Finding the strain along [001] under uniaxial stress at which Fe3Co (Cmmm) reaches a target uniaxial stress

The question addressed here is which strain along [001] under uniaxial stress brings the uniaxial stress of Fe3Co (Cmmm) to -3.61 GPa, to within 0.40 GPa, and it is answered by a series of LDA calculations with VASP. Only the settings -1.5, -0.75, +0.75 and +1.5 % are admissible in the runs, which means that the search proceeds over these values alone.

Starting at +1.5 %, we obtain 3.97 GPa. As the current result is too high and more stretching needs more tensile stress, the search continues on the side this indicates, with -0.75 %. That run gives -1.97 GPa.

A linear estimate based on the two latest runs puts the target near -1.37 %. Running at -1.5 %, the nearest available setting, we obtain -3.86 GPa. Since this falls inside the tolerance, the search ends, after three runs in total.